Which of these 8 crystals of the NiAs type that contain tin has a density of states near the Fermi level of 0.395 states/eV per atom, within 0.008 states/eV per atom? The density of states near the Fermi level is calculated with PBE in GPAW, one candidate at a time.

For each candidate, the mean nearest-neighbour distance is known from earlier calculations:

| candidate | mean nearest-neighbour distance (Å) |
|---|---|
| PtSn | 2.7667 |
| AuSn | 2.8797 |
| CuSn | 2.6375 |
| SiSn | 2.8451 |
| SnBi | 3.1947 |
| InSn | 3.1158 |
| SnPb | 3.2046 |
| IrSn | 2.7194 |

As a guide, earlier results show that crystals of the NiAs type that contain tin with a larger mean nearest-neighbour distance mostly have a higher density of states near the Fermi level.

First up is InSn, with a result of 0.522 states/eV per atom.

That is above the target. Next comes PtSn, with a smaller mean nearest-neighbour distance of 2.7667 Å, and it gives 0.391 states/eV per atom.

This crystal is within the tolerance, and the search is complete.